Finding the biaxial strain in the (0001) plane that gives TaNb2N3 (P-6m2) a chosen density

For TaNb2N3 (P-6m2) we are looking for the biaxial strain in the (0001) plane that gives a density of 9.86 g/cm³, with a tolerance of 0.05 g/cm³. The calculations use PET-OMat-S in UPET 0.3.1. The settings we can run are -3, -1.5, 0, +1.5 and +3 %, and those are the only ones available to us.

We begin at 0 %, which gives 10.24 g/cm³. Here the physics tells us where to go: stretching a crystal usually lowers its density. Our value is too high, so we step to +3 % and get 9.76 g/cm³.

With the target between the results at 0 % and +3 %, the natural next step is +1.5 %, which gives 9.99 g/cm³. No setting hits the target here. The neighbours +1.5 % and +3 % bracket 9.86 g/cm³, yet both miss by more than the tolerance. The nearest result comes from +3 %, at 9.76 g/cm³, and a straight line between the two puts the crossing near +2.3 %.